# The search for a specified maximum zone-centre phonon frequency without LO shift among crystals that contain bromine

The task is to find, among 12 crystals that contain bromine, a crystal whose maximum zone-centre phonon frequency without LO shift is 183.7 cm⁻¹, with a tolerance of 20.0 cm⁻¹. Each candidate is calculated in turn using SevenNet-l3i5 in SevenNet.

For each candidate we already know the mean atomic mass, as listed below.

| candidate | structure | mean atomic mass (u) |
|---|---|---|
| KBrF6 | R-3 | 29.12 |
| Tl6Br5Cl | C2/m | 138.44 |
| Li2BrCl | P3m1 | 32.31 |
| Cs2TiI3Br3 | R3m | 103.79 |
| Cs3HoBr6 | Fm-3m | 104.31 |
| Fe2AsBr | P-6m2 | 66.63 |
| Cu2H3BrO3 | R-3m | 28.67 |
| ZnBe2Br6 | C222 | 62.54 |
| K2OsI5Br | I4mm | 109.20 |
| ZnHgAsBr | P3m1 | 105.20 |
| Na2TaBr6 | Fm-3m | 78.48 |
| Bi4AsBrO4 | C2/m | 105.47 |

Earlier results for crystals that contain bromine show that those with a higher mean atomic mass mostly have a lower maximum zone-centre phonon frequency without LO shift. This guides the choice of the next candidate. We start with Na2TaBr6. Its maximum zone-centre phonon frequency without LO shift is 211.0 cm⁻¹. Since the value exceeds the target, the next candidate should have a higher mean atomic mass. This is Cs2TiI3Br3, at 103.79 u, which yields 217.3 cm⁻¹. Here the rule of thumb fails, as Cs2TiI3Br3 is further from the target. Since mean atomic mass is not all that counts, we proceed with the search. Since the value exceeds the target, the next candidate should have a higher mean atomic mass. This is ZnHgAsBr, at 105.20 u, which yields 216.8 cm⁻¹. As the result lies above the target, the next choice is Bi4AsBrO4, with a higher mean atomic mass of 105.47 u. It gives 434.1 cm⁻¹. With Bi4AsBrO4 the value moved in the wrong direction, which shows that mean atomic mass does not decide everything. The search continues. As the result lies above the target, the next choice is K2OsI5Br, with a higher mean atomic mass of 109.20 u. It gives 180.9 cm⁻¹. This crystal meets the requirement, and the search is complete.